Selecting from crystals that contain antimony by Debye temperature

Which of 8 crystals that contain antimony has a Debye temperature of 343.1 K, to within 8.0 K? Each candidate is calculated in turn with PET-OMAD-S in UPET.

Each candidate's volume per atom is already known from earlier work and is given in the table below.

```
candidate,structure,volume per atom (Å³)
TaNb3Sb4,Pmm2,20.75
Al8Bi2Sb3As3,Fmm2,27.26
AlIn3Sb4,P-4m2,33.11
VRh12Sb3,Im-3m,14.49
Al4SbAs2N,Pmm2,20.07
AlIn6Sb7,R3m,33.79
AlB4Sb3As2,Imm2,17.79
Al2SbP,R-3m,19.15
```

In earlier results for crystals that contain antimony, those with a larger volume per atom have mostly had a lower Debye temperature. This trend, which holds for crystals that contain antimony, is used to guide the choice.

Starting with AlIn6Sb7, the result is 202.1 K.

The value is below the target. The next candidate has a smaller volume per atom: TaNb3Sb4, at 20.75 Å³, which gives 313.3 K.

Drawing a straight line through the two latest results gives a volume per atom of about 17.26 Å³. AlB4Sb3As2, with 17.79 Å³, is the nearest of those remaining and gives 422.6 K.

On a linear estimate, the target corresponds to a volume per atom near 19.94 Å³. Among the remaining crystals Al4SbAs2N is closest, at 20.07 Å³, and its result is 341.1 K.

This crystal is therefore the one that was looked for, and no further candidates need checking.